### Finding the biaxial strain in the (0001) plane that gives Ge6SnPb (P3m1) a chosen density

What biaxial strain in the (0001) plane brings the density of Ge6SnPb (P3m1) to 6.172 g/cm³? We accept anything within 0.010 g/cm³ and find it with LDA calculations in GPAW. Keep in mind that runs are possible only at 0, +0.75, +1.5 and +2.25 %, and at no other setting.

At 0 %, our first calculation comes out at 6.196 g/cm³. The result is too high. It helps to recall that stretching a crystal usually lowers its density. Following that, we try +1.5 %, which gives 6.063 g/cm³.

The target lies between the results at 0 % and +1.5 %, so we try +0.75 %, which sits between them. It gives 6.128 g/cm³. The settings 0 % and +0.75 % are next to each other, and the target of 6.172 g/cm³ falls between their results. Neither is close enough. The better of the two is 0 %, giving 6.196 g/cm³. If we join the two results with a straight line, it reaches the target at about +0.26 %.

Here are all the runs described above, in the order they were made.

```
strain (%)	density (g/cm³)
0	6.196
1.5	6.063
0.75	6.128
```